Take 9 crystals of space group P-31m that contain oxygen. We're looking for an elastic constant C11 of 178.95 GPa, to within 6.00 GPa. We compute one candidate at a time, with PET-OMat-S in UPET. Earlier calculations gave the mean nearest-neighbour distance for every candidate. The table lists them.

| candidate | mean nearest-neighbour distance (Å) |
|---|---|
| Tl2MoO6 | 2.019 |
| MnAs2O6 | 1.909 |
| PdAs2O6 | 1.914 |
| CrP2O6 | 1.774 |
| SrAs2O6 | 1.945 |
| CaAs2O6 | 1.926 |
| SrPd2O6 | 2.042 |
| CdAs2O6 | 1.921 |
| SrNi2O6 | 1.931 |

We look at earlier results for crystals of space group P-31m that contain oxygen. Those with a larger mean nearest-neighbour distance mostly show a lower elastic constant C11. So we choose with that in mind.

For PdAs2O6, the elastic constant C11 is 299.75 GPa. That's our starting point.

Above target. Next is Tl2MoO6, whose mean nearest-neighbour distance is larger, at 2.019 Å. We get 236.05 GPa.

The value is too high, so we move to a larger mean nearest-neighbour distance. We take SrPd2O6 (2.042 Å) and get 156.91 GPa.

That was three runs in total. Put the results next to the search rule and we get a window for the mean nearest-neighbour distance, from 2.019 Å to 2.042 Å. None of the untried crystals fits in that window. The nearest value we saw was for SrPd2O6: 156.91 GPa.